I looked for the pressure at which the lattice parameter a of Mg2ZnCdO4 (R3m) reaches 3.078 Å, within 0.001 Å, by calculating it with WC in SIESTA. Only 0, 1.5, 3 and 4.5 GPa can be used as settings.

I started at 4.5 GPa, which gives 3.048 Å. I found the value to be too low. As pressure usually shortens the lattice parameters, the next setting to try was 1.5 GPa, and it gave 3.067 Å. A straight line through the last two runs reaches the target at about −0.2 GPa. The nearest available setting is 0 GPa, which gives 3.078 Å. That is close enough to the target of 3.078 Å, and no further runs were needed.